Crystals of space group Cmcm: screening for a target volume per atom

Of 11 crystals of space group Cmcm, the one whose volume per atom equals 20.2 Å³ to within 0.9 Å³ is to be identified. Calculations are done singly, with PBE using VASP 6.6.1. The candidates and their known values of the mean atomic mass are listed below.

```
candidate  mean atomic mass (u)
P2Te                       63.2
SrTi2O4                    35.3
VSi2                       35.7
BeC                        10.5
BaAs                      106.1
Sc5SbSe2                   63.1
AlC                        19.5
Na                         23.0
MgC                        18.2
CdTe                      120.0
CaC                        26.0
```

Among crystals of space group Cmcm, a higher mean atomic mass has in earlier results mostly gone with a larger volume per atom, and the selection is made accordingly. For BeC, the first candidate, the calculation gave 6.6 Å³. The value lies below the target. The next calculation was for Sc5SbSe2, which has a higher mean atomic mass (63.1 u), and the result was 20.6 Å³. This identifies the crystal in question, and no further candidates were examined.